Searching among crystals of space group Pm-3m that contain oxygen for a crystal with a chosen band gap

Among 15 crystals of space group Pm-3m that contain oxygen, one with a band gap of 2.12 eV within 0.10 eV is sought. The calculations use PBE in FLEUR, one candidate at a time. Relaxation of the structures had been done with PBEsol before this step.

The mean atomic mass is already known for each candidate and is listed below.

| candidate | mean atomic mass (u) |
|---|---|
| Ba4S3O | 82.69 |
| Sr3PbO | 97.21 |
| MnCd3O4 | 57.02 |
| Ba3PbO | 127.04 |
| Ca3PbO | 68.69 |
| Cr3GaO | 48.34 |
| Ca3NbO4 | 34.64 |
| Ca4SO3 | 30.05 |
| Sr4Se3O | 75.42 |
| Sr3MgO4 | 43.90 |
| Ba4SeO3 | 84.54 |
| SrCa3O4 | 33.98 |
| Mg3ZnO4 | 25.29 |
| SrMg3O4 | 28.07 |
| Ba4Se3O | 100.28 |

For crystals of space group Pm-3m that contain oxygen, earlier results indicate that band gap mostly falls where mean atomic mass is higher. The search uses this to pick candidates.

Starting with MnCd3O4, the calculation gives 0.00 eV. The value lies below the target. A candidate with a lower mean atomic mass is needed. Mg3ZnO4, at 25.29 u, gives 2.33 eV. Next, SrMg3O4 is chosen, since its mean atomic mass of 28.07 u lies nearest to the 28.15 u given by a straight line through the last two results. It gives 2.10 eV. That matches 2.12 eV closely enough, so the search stops after three runs.